## Searching crystals that contain aluminium for a wanted minimum direct gap

Using PBEsol in the unnamed code, I compute the minimum direct gap of one candidate after another among 9 crystals that contain aluminium until one is at 0.8 eV to within 0.1 eV.

Earlier calculations give the following mean nearest-neighbour distances for the candidates:

| candidate | structure | mean nearest-neighbour distance (Å) |
|---|---|---|
| Al5InN6 | P3m1 | 1.9075 |
| TaAl2SbO8 | Cm | 1.8623 |
| AlBiO3 | cubic perovskite | 2.0322 |
| InAlSb2 | Pmn2_1 | 2.6968 |
| Ba2ScAl3O8 | P3 | 1.9194 |
| Sc4AlInN6 | Pm | 2.1849 |
| Al2Ga5InN8 | P-42m | 1.9333 |
| InAlN2 | Pmn2_1 | 1.9479 |
| Mg2TaAlO6 | Fm-3m | 2.0184 |

Previous results for crystals that contain aluminium link a larger mean nearest-neighbour distance with a smaller minimum direct gap in most cases, and I choose the next candidate with that in mind.

Starting with AlBiO3, I get a minimum direct gap of 1.9 eV. That is too high, so next is a crystal with a larger mean nearest-neighbour distance: Sc4AlInN6, at 2.1849 Å. It gives 0.8 eV. That matches 0.8 eV within tolerance, so I have my crystal.